## The biaxial strain in the (001) plane at which RuSi (CsCl type) reaches a chosen in-plane stress

The aim of this search is to find the biaxial strain in the (001) plane at which the in-plane stress of RuSi (CsCl type) reaches −5.97 GPa, within 1.00 GPa. The question is answered with PBEsol calculations in GPAW 26.7.0. It should be kept in mind that the runs are restricted to the settings -2, -1, +1 and +2 %.

The first calculation, at +1 %, gives 5.67 GPa. More stretching needs more tensile stress, as is known from physics. With the current value too high, this fixes the side on which the next setting lies, and −1 % was therefore run. Its result was −6.09 GPa. This is close enough to the target to end the search, which took two runs in total.